## Minimum direct gap of crystals that contain gallium: search for a target value

Among 9 crystals that contain gallium, one with a minimum direct gap of 6.069 eV, within 0.200 eV, was sought. Each candidate was calculated in turn with HSE06@PBE in GPAW. Relaxation of the structures had been done with PBEsol, ahead of the calculations listed here. The table below lists the known mean atomic mass of each candidate.

```
candidate	mean atomic mass (u)
GaInC3N6 (R3c)	27.7
Al2Ga2AsP3 (Amm2)	45.2
AlGa2N3 (P6_3mc)	34.7
GaInN2 (Pmn2_1)	53.1
MgGa2GeN4 (I-4)	36.6
NbGaC2 (P6_3mc)	46.7
KGaSiO4 (P6_3)	28.7
AlGaO3 (R32)	28.9
LiGaC (P6_3/mmc)	29.6
```

The candidates were ordered using earlier results for crystals that contain gallium: in those, a higher mean atomic mass mostly meant a smaller minimum direct gap.

First, MgGa2GeN4 was calculated: 3.260 eV.

Being too low, the result pointed to a lower mean atomic mass. KGaSiO4 (28.7 u) was calculated next and gave 5.910 eV.

That result was within the tolerance, and the search among the crystals ended with this one.